The biaxial strain in the (100) plane at which the density of TiCoMo (Ima2) reaches 8.026 g/cm³, within 0.020 g/cm³, is determined from calculations with PBEsol in VASP 6.6.1. Only the settings -1.2, 0, +1.2 and +2.4 % could be sampled in the runs.

The initial run is performed at 0 % and gives 8.198 g/cm³.

Because stretching a crystal usually lowers its density, and the current value is too high, the search was moved to +2.4 %. There, 7.982 g/cm³ was obtained.

As the results at 0 % and +2.4 % lie on opposite sides of the target, +1.2 % is tried next, yielding 8.087 g/cm³.

The search was ended without a match. Although 8.026 g/cm³ lies between the results of +1.2 % and +2.4 %, adjacent in the set of available settings, both deviate by more than the tolerance. The nearest value, 7.982 g/cm³, was obtained with +2.4 %, and interpolation places the target at about +1.9 %.